There are 11 crystals of space group P-3m1 to choose from. We want one with a density of 3.4 g/cm³, give or take 0.4 g/cm³. Each candidate is calculated in turn with PBE in the unnamed code. The table below gives the mean atomic mass of each candidate, which is known in advance.

```
candidate  mean atomic mass (u)
Mo5Si                        85
TiW2C3                       75
GeSn2                       103
MgIr2H2                      82
Mo3H                         72
Na3Te2                       65
Rh3Ir2                      139
Ti2H3                        20
Hf4N2O                      108
As                           75
Ca2S3                        35
```

For crystals of space group P-3m1, earlier results point one way. When the mean atomic mass is higher, the density is mostly higher too. That helps decide which candidate to try.

GeSn2 comes first. It gives 5.3 g/cm³. That is too high. So the next crystal should have a lower mean atomic mass. We pick Mo5Si, with 85 u. It gives 9.3 g/cm³. This goes the wrong way. Mo5Si did not follow the trend, which shows that the mean atomic mass alone does not decide. We continue. To bring the value down, we need a lower mean atomic mass. Ca2S3 has 35 u and gives 2.5 g/cm³. That is too low. So the next crystal should have a higher mean atomic mass. We pick Na3Te2, with 65 u. It gives 3.3 g/cm³. The result is within the tolerance of the target value. This crystal is the answer.